# Share of Si replaced by Sn and the lattice parameter a of NiSi (P2_13)

Search log for NiSi (P2_13): which share of Si replaced by Sn gives a lattice parameter a of 4.583 Å, with a tolerance of 0.020 Å? Each point is a PBEsol calculation in the unnamed plane-wave code. We can run at 0, 6.25, 12.5 and 25 %, with nothing in between.

Starting point 6.25 % yields 4.509 Å. This falls short of the target, but a single result does not fix the direction, so the second calculation is placed at 0 %. It comes out at 4.468 Å.

Fitting a straight line to the last pair of runs points to about 17.5 %. At 12.5 %, the nearest setting on offer, the result is 4.551 Å. Not far enough yet. Continuing to 25 % yields 4.637 Å. Search ends without a match. The target of 4.583 Å lies between the results for 12.5 % and 25 %, which are neighbouring settings, but neither is within tolerance. Closest is 12.5 % at 4.551 Å. A straight line between the two results reaches the target at about 17.2 %.